## Screening crystals of space group Cm by minimum direct gap

Which of 12 crystals of space group Cm has a minimum direct gap of 2.5 eV, within 0.2 eV? The minimum direct gap is calculated for one candidate at a time, with LDA in GPAW 26.7.0. Structure relaxation was done separately, with PBEsol.

The mean atomic mass of each candidate is already known:

```
candidate   mean atomic mass (u)
AlGaB2N4                    21.8
Cd7HgSe8                   101.2
Sc2Al3GaN6                  27.1
Cd7HgS8                     77.7
GaIn2N3                     56.9
GaAl3N4                     25.8
ZnCd5TeSe5                  95.8
CsSrCl3                     65.4
AlGa4BAs6                   63.9
Cd7HgTe8                   125.5
AlGaIn2Se6                  80.0
Sc2GaIn3N6                  49.0
```

A rule from earlier results applies to crystals of space group Cm. Those with a higher mean atomic mass mostly have a smaller minimum direct gap. So the mean atomic mass guides the choice.

We start with Sc2Al3GaN6. The result is 1.6 eV.

Too low. We move to a lower mean atomic mass and pick AlGaB2N4 (21.8 u). The result is 4.0 eV.

Above target, so the search turns to a higher mean atomic mass. GaAl3N4 has 25.8 u and gives 3.6 eV.

Summary of the search: three runs in total, and no crystal found. Judging by the results and the guiding rule, the wanted mean atomic mass lies between 25.8 u and 27.1 u. No untried candidate has a value in this interval. Nearest was Sc2Al3GaN6, with 1.6 eV.